For GaP (zinc blende), the strain along [001] under uniaxial stress is adjusted until the transverse strain comes to 0.51 %, within 0.05 %. The transverse strain is calculated with PBEsol in the unnamed code. Runs are available only at -1.6, -0.8, +0.8 and +1.6 %.

The first run, at +1.6 %, gives -0.48 %. The last result was too low. The next setting was chosen on the side indicated by a known effect. That effect is that a crystal that is stretched in one direction usually shrinks across it. With +0.8 %, the value is -0.24 %. A straight line through the last two results meets the target near -1.70 %. The run at -1.6 % gives 0.51 %. This is within the tolerance of the target, so the search stops.